Which of 14 crystals of space group I-4 has a volume per atom of 17.9 Å³, to within 0.8 Å³? I answer it with PET-OMAD-S in UPET 0.3.1, one candidate after another. Here is the known mean atomic mass of every candidate.

| candidate | mean atomic mass (u) |
|---|---|
| BaSrWMoO8 | 52.73 |
| ZnGa2Te4 | 102.18 |
| CaMgW2S8 | 57.38 |
| GaInB2N4 | 32.77 |
| BPSe4 | 59.61 |
| SiSnS4 | 45.84 |
| AgAuHgSiS4 | 82.72 |
| CuAgHgSnS4 | 77.37 |
| ZnHgSiSe4 | 87.13 |
| ZnAl2Te4 | 89.96 |
| Zr2SiGeO8 | 34.26 |
| ZnCu2PbS4 | 65.99 |
| GaAg2BS4 | 53.06 |
| ZnCuAgSiSe4 | 72.60 |

The choice follows a trend from earlier results for crystals of space group I-4: a higher mean atomic mass mostly comes with a larger volume per atom.

1. My first calculation is for CaMgW2S8 and gives 22.1 Å³.
2. Since the result lies above the target, I pick Zr2SiGeO8, whose mean atomic mass is lower at 34.26 u. It gives 10.1 Å³.
3. A straight line through the last two results puts the target at a mean atomic mass of about 49.29 u. Of the crystals left, BaSrWMoO8 comes nearest (52.73 u), and it gives 15.4 Å³.
4. The result falls short, so a crystal with a higher mean atomic mass comes next. For GaAg2BS4 (53.06 u) I get 18.3 Å³.

It falls within the tolerance, so this crystal is the one, found after four runs.